In this protocol the Debye temperature of 15 crystals that contain antimony is calculated one crystal after the other with PET-MAD-S 1.6 in UPET until one of them reaches 194 K within 6 K. Earlier calculations provide the mean nearest-neighbour distance for every candidate, and these values are collected in the table below.

| candidate | mean nearest-neighbour distance (Å) |
|---|---|
| AlIn4SbAsP3 (Pm) | 2.56 |
| GaInSb2 (Ima2) | 2.71 |
| InSbS2O2 (Cmmm) | 2.19 |
| GaIn2Sb3 (P3m1) | 2.74 |
| In4Sb3As (P-43m) | 2.74 |
| AlGa4Sb5 (Imm2) | 2.66 |
| Cd2Sb2O7 (C2/m) | 1.95 |
| Sc2Sb2Te5Se (Pm) | 2.87 |
| In4SbAs2P (P3m1) | 2.63 |
| Al6SbAs3P2 (P3m1) | 2.44 |
| ZnSnSbAs (P-4) | 2.58 |
| Ga3In2BSb6 (P3m1) | 2.60 |
| VGaSb4S10 (Cm) | 2.36 |
| InCd2SbS4Br2 (Cm) | 2.59 |
| LiCu2SbS4 (I-42m) | 2.33 |

In earlier results for crystals that contain antimony, those with a larger mean nearest-neighbour distance have mostly shown a lower Debye temperature, and the selection of candidates relies on this.

As the first candidate we take VGaSb4S10. Its Debye temperature comes out at 214 K. Since the result lies above the target, we turn to a crystal with a larger mean nearest-neighbour distance, namely Al6SbAs3P2 at 2.44 Å. It gives 390 K. For Al6SbAs3P2 the result departs from the target instead of approaching it, so the mean nearest-neighbour distance cannot be all that matters. The search goes on from here. To bring the value down toward the target, a crystal with a larger mean nearest-neighbour distance is chosen next: Sc2Sb2Te5Se, at 2.87 Å, which gives 194 K. That agrees with the target of 194 K closely enough, so this is the crystal in question, and the search stops.